The question here is which of 12 crystals that contain iron has a volume per atom of 12.0 Å³, within 0.1 Å³. The volume per atom is calculated with PBE+U in VASP, one candidate at a time. For each candidate, the mean atomic mass is known in advance, as listed here.

```
candidate      structure  mean atomic mass (u)
Cd2FeSiO5         P4/nmm                  43.2
Zn7Fe2CoO10           P1                  39.4
Mn4ZnFeO8          F-43m                  33.5
Na4VFe3O8           C2/m                  27.4
Al2FeF9            P-3m1                  23.4
NdGdFe12P7           P-6                  56.6
TmFeGe2O7           C2/m                  43.8
NaV3Fe4O12           P-1                  29.6
Eu2FeSb2          P6_3mc                 120.7
Gd2Al2Fe12Co3       R-3m                  64.0
Cr8Fe3NiO16           P1                  32.1
Sr4VFe8O17            C2                  37.3
```

Earlier results for crystals that contain iron show that those with a higher mean atomic mass mostly have a larger volume per atom. This guides the choice of the next candidate. The first candidate is Cr8Fe3NiO16, and its volume per atom comes out as 11.1 Å³. This is too low, so we turn to a crystal with a higher mean atomic mass: Sr4VFe8O17, with 37.3 u. It gives 13.0 Å³. Since the result is too high, we move to Mn4ZnFeO8, whose mean atomic mass of 33.5 u is lower. Its result is 11.4 Å³. A search of this kind can end without a result, and this one did. The rule that steered the search, together with the values already obtained, places the wanted mean atomic mass between 33.5 u and 37.3 u. None of the remaining candidates lies in that interval, and the closest result, 11.4 Å³, belonged to Mn4ZnFeO8.